The search concerned 9 crystals that contain selenium. A maximum zone-centre phonon frequency without LO shift of 342.4 cm⁻¹, with a tolerance of 20.0 cm⁻¹, was to be found, and the candidates were calculated one at a time at the r2SCAN level with the unnamed plane-wave code. Known values of the mean atomic mass for the candidates are listed as follows.

| candidate | structure | mean atomic mass (u) |
|---|---|---|
| BeSeO4 | I-4 | 25.3 |
| Ti2SeS | P-6m2 | 51.7 |
| Al4SeC2S | I-4 | 30.4 |
| CdCu2SnSe3S | Cm | 78.4 |
| Zn3CdSeS3 | R3m | 60.5 |
| Mg2PbTe2Se | Cm | 98.3 |
| CaSeO4 | I4_1/a | 30.5 |
| Zr4Se3S | Pm-3m | 79.2 |
| LiInCo4Se8 | F-43m | 70.7 |

Since, for crystals that contain selenium, a higher mean atomic mass has mostly been accompanied by a lower maximum zone-centre phonon frequency without LO shift in earlier results, candidates are chosen with this in view.

The calculations began with Al4SeC2S, whose maximum zone-centre phonon frequency without LO shift came out as 760.2 cm⁻¹. Since the last result was too high, a candidate with a higher mean atomic mass was taken. For LiInCo4Se8 (70.7 u), 337.8 cm⁻¹ was obtained. This crystal is therefore the one that was sought, and the search is ended.